For Li3Bi (P6_3/mmc), the question was which thickness of a film with (0001) faces would bring the electron affinity to 1.909 eV, within 0.010 eV. Runs with SCAN in VASP 6.6.1 were made to settle it. We took the crystal structures as previously relaxed with PBEsol. Only 4.2, 8.5, 12.7 and 16.9 Å were open to calculation, so the answer had to be chosen from among these values.

A first run was made at 12.7 Å. It gave 2.136 eV. The value was too high. Since one run could not tell us the direction, we tried 4.2 Å next and obtained 1.909 eV. The value was within the tolerance of the target, which ended the search.